Calculations with PBEsol in Quantum ESPRESSO 7.5 determine at which strain along [111] under uniaxial stress the phonon-limited electron mobility at 300 K across the stress of BAs (zinc blende) comes to 1153.07 cm²/(V s) within 50.00 cm²/(V s). For the mobility, the bands were fitted to HSE06 in VASP, and the electron–phonon couplings come from a GGA in Quantum ESPRESSO. The available settings are limited to 0, +1.5, +3 and +4.5 %.

We start at 0 % and obtain 1343.16 cm²/(V s). The result at the extreme setting exceeds the target, which leaves settings on a single side. Of these, +3 % is the next to run, and it returns 686.43 cm²/(V s). A straight line through the last two runs reaches the target at about +0.9 %. The nearest available setting is +1.5 %, which gives 1152.41 cm²/(V s). The result meets the target of 1153.07 cm²/(V s) within the tolerance, so the search stops after three runs.